**A target density among crystals of space group R3 that contain oxygen**

The runs below search 12 crystals of space group R3 that contain oxygen for one with a density of 6.26 g/cm³, within 0.09 g/cm³. Candidates are taken in turn, and each is calculated with PET-OMAD-S in UPET.

Before any calculation of the target property, the mean atomic mass of every candidate was already available, as listed below.

| candidate | mean atomic mass (u) |
|---|---|
| Na2TaNbO6 | 41.6 |
| Li2NbSbO6 | 32.5 |
| ScAlGa2O6 | 30.7 |
| NaLiTa2O6 | 48.8 |
| Mg2TiGeO6 | 26.5 |
| AlIn3O6 | 46.7 |
| Sc3GaO6 | 30.1 |
| Mg2TiSiO6 | 22.1 |
| AlGa2InO6 | 37.7 |
| ScGa2InO6 | 39.5 |
| LiNb2HO6 | 29.0 |
| Mg2TiSnO6 | 31.1 |

For crystals of space group R3 that contain oxygen, earlier results show that the mean atomic mass and the density mostly rise together, with a higher mean atomic mass usually meaning a higher density. This pattern guided which candidates were tried.

A first calculation, for LiNb2HO6, returns 5.02 g/cm³. The result is too low. A crystal with a higher mean atomic mass is chosen next, namely AlGa2InO6, with 37.7 u, and the calculation gives 6.22 g/cm³. This crystal is therefore the one the search was looking for, found after two runs.